### Dependence of the in-plane stress of AlN (wurtzite) on the biaxial strain in the (0001) plane

Calculations with PBE, performed in Quantum ESPRESSO, are used to find the biaxial strain in the (0001) plane at which AlN (wurtzite) has an in-plane stress of -3.6 GPa, allowing a deviation of 0.7 GPa. Calculations are available only at the settings -1.5, -0.75, +0.75 and +1.5 %.

At -1.5 %, the first calculation yields -7.1 GPa.

At this stage the value was too low. It is known that more stretching needs more tensile stress. The search therefore turned to +0.75 %, and the result was 3.3 GPa.

A straight line fitted to the previous two runs crosses the target at about -0.74 %. The next calculation uses the closest available setting, -0.75 %, and yields -3.4 GPa.

The target is met at -0.75 %, where the calculation gives -3.4 GPa. This took three runs.